Search for the share of Ti replaced by V at which TiO2 (I4_1/amd) reaches a target density of states near the Fermi level

The density of states near the Fermi level of TiO2 (I4_1/amd) is to reach 0.610 states/eV per atom, within 0.010 states/eV per atom, by choice of the share of Ti replaced by V. Runs use AM05 in SIESTA 5.4.2. Before these calculations, each structure was relaxed with r2SCAN. Runs are possible only at the following settings: 25, 50, 75 and 100 %.

The search starts at 25 %, with a result of 0.325 states/eV per atom.

The result of the first run, made at an end of the range, is too low. Only settings on one side are left, and 50 % comes next, giving 0.464 states/eV per atom.

Taking the last two runs as a straight line, the target falls at about 76 %. The closest setting available, 75 %, yields 0.554 states/eV per atom.

A straight line through the last two runs reaches the target at about 91 %. The nearest available setting, 100 %, gives 0.612 states/eV per atom.

This meets the target within the tolerance. The search ends after four runs.